Calculations with CP2K 2026.2 at the PBEsol level are applied to 9 crystals that contain cadmium, one at a time, to find a crystal whose volume per atom is 11.8 Å³ within 0.8 Å³. Each candidate's mean atomic mass, known from the outset, is collected in the table that follows.

```
candidate,structure,mean atomic mass (u)
Cd3HgTe4,Cm,131
CsCdCl3,cubic perovskite,70
CeCdCuO4,I4mm,54
HfCdCuSnO6,R3,57
BaCdF4,R-3m,54
BaSr2CdSiGe4,Cm,83
Cd3HgTe2Se2,Pm,119
Cd2SeO,P-4m2,80
CdZnS2,R3m,60
```

Earlier results for crystals that contain cadmium show that those with a higher mean atomic mass mostly have a larger volume per atom, and this trend guided the choice of candidates.

Calculated first, Cd3HgTe4 has a volume per atom of 35.2 Å³.

As the result exceeds the target, the search turns to a crystal with a lower mean atomic mass, namely CeCdCuO4 (54 u), and obtains 12.5 Å³.

This value matches the target of 11.8 Å³ within the tolerance, so this crystal is the one sought.